**Tuning the mean nearest-neighbour distance of TiWO5 (Pmn2_1) through the pressure**

The aim of this part of the work was to locate the pressure for which the mean nearest-neighbour distance of TiWO5 (Pmn2_1) equals 1.7898 Å within a tolerance of 0.0008 Å. The calculations were carried out with PET-MAD-S 1.6 in UPET. Since runs are possible only at 0, 5, 10 and 15 GPa, the answer is restricted to these values.

Starting at 0 GPa, we obtain 1.7984 Å. It is known that pressure usually brings the atoms closer together. As the current result was too high, this pointed to 10 GPa as the next setting, and the run there gave 1.7893 Å.

The result is thus within the tolerance, and the search concluded after two runs in total. If one interpolates between the runs, the target of exactly 1.7898 Å is reached near 9.45 GPa.